I used PBE in VASP to find which of 12 crystals of three elements reaches an electronic permittivity of 4.202. The tolerance was 0.200, and each run covered one candidate. From earlier calculations we have the band gap for each candidate:

```json
[
  {"candidate": "LiAuCl2", "structure": "R-3m", "band gap (eV)": 0.866},
  {"candidate": "CsKF2", "structure": "P4/mmm", "band gap (eV)": 4.970},
  {"candidate": "Mg3PbF8", "structure": "Pm-3m", "band gap (eV)": 4.177},
  {"candidate": "Na2HCl", "structure": "R-3m", "band gap (eV)": 3.973},
  {"candidate": "Mg4PI5", "structure": "P-62m", "band gap (eV)": 1.186},
  {"candidate": "ZrSiO4", "structure": "I-4m2", "band gap (eV)": 3.307},
  {"candidate": "Y2Te2S", "structure": "P-6m2", "band gap (eV)": 0.767},
  {"candidate": "AgBiO2", "structure": "R-3m", "band gap (eV)": 0.942},
  {"candidate": "Si2CO6", "structure": "C2", "band gap (eV)": 6.099},
  {"candidate": "ZrTi3O8", "structure": "I-42m", "band gap (eV)": 2.507},
  {"candidate": "Mg3Te2Se", "structure": "P3m1", "band gap (eV)": 1.829},
  {"candidate": "Ca2SeS", "structure": "P-6m2", "band gap (eV)": 2.621}
]
```

I went by a trend seen in earlier results for crystals of three elements. Those with a larger band gap mostly have a lower electronic permittivity.

1. I started with Si2CO6, which gives 2.742.
2. That is too low. So the next candidate has a smaller band gap: Mg3PbF8, at 4.177 eV. It gives 2.501.
3. Mg3PbF8 took the result further from the target. That shows the band gap is only a rough guide. A candidate with a smaller band gap should bring the value up. The next one is ZrTi3O8, whose band gap is 2.507 eV, and it gives 7.067.
4. The linear estimate from the last two results points to a band gap near 3.555 eV. The closest remaining candidate is ZrSiO4, with 3.307 eV. Its result is 4.103.

That matches the target of 4.202. The search ends with this crystal, after four runs.